Finding the share of Se replaced by Te that gives GaIn5Se6 (single layer) a chosen formation energy

For GaIn5Se6 (single layer), I searched for the share of Se replaced by Te that gives a formation energy of -0.3332 eV/atom within 0.0100 eV/atom, using calculations with PBEsol in GPAW 26.7.0. I could only run the calculations at 0, 33.3, 66.7, 83.3 and 100 %.

I began with a run at 33.3 %, which gave -0.4016 eV/atom. The value was below the target, but with only one run I did not know in which direction to change the setting. I therefore tried 66.7 % next and got -0.3362 eV/atom. I reached the target at 66.7 % with a value of -0.3362 eV/atom, after two runs.